Which of 14 crystals that contain sulfur has a volume per atom of 26.6 Å³, within 0.4 Å³? We calculate the volume per atom for one candidate at a time with PET-OMat-S in UPET.

We already know the mean atomic mass of each candidate, collected in the table below.

| candidate | structure | mean atomic mass (u) |
|---|---|---|
| Nb2GaAsS4 | P-3m1 | 57.34 |
| Mn2TeS | P-6m2 | 67.38 |
| CdCu2SiS4 | I-4 | 49.48 |
| Cu2BiS3 | P2_1/c | 72.04 |
| CaCo2S4 | spinel | 40.88 |
| MnGeS2 | C2/m | 47.92 |
| MgCu2SiS4 | Pmn2_1 | 38.47 |
| ZnPbSeS | R3m | 95.90 |
| Ni3SeS | P3 | 57.42 |
| MgHgS2 | I-42d | 72.25 |
| V3S2 | R32 | 43.39 |
| Pd4Te7S | R3 | 112.58 |
| ZnSnSeS | P4/mmm | 73.78 |
| Mg6Te4SeS | Cm | 63.94 |

Looking at earlier results for crystals that contain sulfur, a higher mean atomic mass usually comes with a larger volume per atom. The search makes use of this.

We begin with MgHgS2, whose volume per atom comes out as 24.9 Å³.

With the result below the target, we try ZnSnSeS, whose mean atomic mass of 73.78 u is higher. Its result is 22.2 Å³.

This moves away from the target despite the rule of thumb, a reminder that the mean atomic mass is only a rough guide. We continue with ZnSnSeS set aside. Since the result is below the target, the next candidate should have a higher mean atomic mass. We pick ZnPbSeS (95.90 u), which gives 26.7 Å³.

This is the crystal we were looking for, so the search stops here.